The question is at which strain along [001] under uniaxial stress the volume per atom of AlCo (CsCl type) reaches 11.349 Å³, within 0.010 Å³. This is answered by calculations with r2SCAN in the unnamed plane-wave code. Calculations can be carried out at -2, -1, 0, +1 and +2 % only.

Starting at +1 %, the result is 11.299 Å³. The value so far is too low. Since stretching a crystal usually gives it more volume, the next run uses +2 %, which gives 11.346 Å³. The result is close enough to the target of 11.349 Å³, and two runs were needed in total.